**Finding the biaxial strain in the (0001) plane that gives MoS2 (P6_3/mmc) the wanted minimum direct gap**

The task here is to find the biaxial strain in the (0001) plane at which MoS2 (P6_3/mmc) has a minimum direct gap of 1.655 eV, allowing 0.030 eV either way. The calculations use r2SCAN in Quantum ESPRESSO. For the structures themselves I relied on a prior relaxation with PBE+D3(BJ). I can only run the calculation at the following settings: -1.5, 0, +1.5 and +3 %.

A run at 0 % comes first, and it yields 1.829 eV. The value so far is too high, but I do not yet know which way to go. A second run at +3 % gives 1.506 eV. If I draw a straight line through the last two results, it meets the target near +1.6 %. I run the closest available setting, +1.5 %, and obtain 1.659 eV. This result lies within the tolerance of the target value, so no further run is needed.